Which of the crystals of space group I-4m2 that contain sulfur has the desired effective electron mass?

We search among 11 crystals of space group I-4m2 that contain sulfur for one whose effective electron mass equals 0.065 mₑ to within 0.010 mₑ. Each candidate is calculated in turn, using r2SCAN in the unnamed code. Before the search begins, it helps to recall the minimum direct gap of each candidate, which earlier calculations have already provided. These values are given in the following table.

| candidate | minimum direct gap (eV) |
|---|---|
| Zn3Cd2SeS4 | 1.76 |
| Cd2HgSe2S | 0.50 |
| Zn3Hg2SeS4 | 0.71 |
| Mg2ZnSe2S | 2.75 |
| Cd5TeSe2S2 | 0.93 |
| Al2CuAsS2 | 1.31 |
| ZnPb2Se2S | 1.16 |
| Mg2Zn3SeS4 | 2.96 |
| Mg5Te4S | 2.81 |
| Cd3Hg2SeS4 | 0.50 |
| Cd5S4O | 1.17 |

For crystals of space group I-4m2 that contain sulfur, earlier results suggest that the minimum direct gap and the effective electron mass tend to rise together: a larger minimum direct gap mostly comes with a larger effective electron mass. This guides the choice of candidates. We start with Cd5TeSe2S2, for which the calculation gives 0.107 mₑ. Being above the target, the result points toward a smaller minimum direct gap, so we calculate Cd2HgSe2S (0.50 eV) and find 0.059 mₑ. With that, the search is over, since this crystal matches the target within the tolerance after two runs.